This section searches 11 crystals that contain gallium for a Young's modulus of 48.6 GPa, with a tolerance of 5.0 GPa. We compute the Young's modulus of one candidate after another with SevenNet-l3i5 in SevenNet.

The following table gives, for every candidate, the formation energy known from earlier calculations.

```json
[
  {"candidate": "MgScGa3CdO8 (R3m)", "formation energy (eV/atom)": -2.15},
  {"candidate": "AlGaBi2 (P3m1)", "formation energy (eV/atom)": 0.05},
  {"candidate": "AlGa3In2N6 (P31m)", "formation energy (eV/atom)": -0.44},
  {"candidate": "ScGa3Cu4O8 (P-3m1)", "formation energy (eV/atom)": -1.58},
  {"candidate": "Ga3In3Te5Se (Pm)", "formation energy (eV/atom)": -0.27},
  {"candidate": "GaBiO3 (P6_3/mmc)", "formation energy (eV/atom)": -1.45},
  {"candidate": "Mg3GaInO6 (R3m)", "formation energy (eV/atom)": -2.24},
  {"candidate": "Sc2AlGaN4 (Pm)", "formation energy (eV/atom)": -1.27},
  {"candidate": "GaTlSb2 (P-4m2)", "formation energy (eV/atom)": -0.02},
  {"candidate": "GaInBi2 (P4_2/nmc)", "formation energy (eV/atom)": 0.05},
  {"candidate": "Ga4In2As3P3 (Cm)", "formation energy (eV/atom)": -0.32}
]
```

The choice of the next candidate follows a trend seen in earlier results for crystals that contain gallium: a higher formation energy mostly comes with a lower Young's modulus.

We begin with GaBiO3, which gives 122.0 GPa. Since the result exceeds the target, the next candidate has a higher formation energy. We take Ga4In2As3P3 (−0.32 eV/atom) and find 85.0 GPa. Too high a value calls for a higher formation energy. With 0.05 eV/atom, AlGaBi2 fits, and its calculation yields 30.7 GPa. A straight line through the last two results puts the target at a formation energy of about −0.07 eV/atom. Among the remaining candidates, GaTlSb2 comes nearest (−0.02 eV/atom), and it gives 28.8 GPa. Contrary to the rule of thumb, GaTlSb2 takes us further from the target. The formation energy alone does not decide the outcome, and the search goes on. Since the result falls short of the target, the next candidate has a lower formation energy. We take Ga3In3Te5Se (−0.27 eV/atom) and find 48.1 GPa. This is the crystal the search looks for, and the search ends after five runs.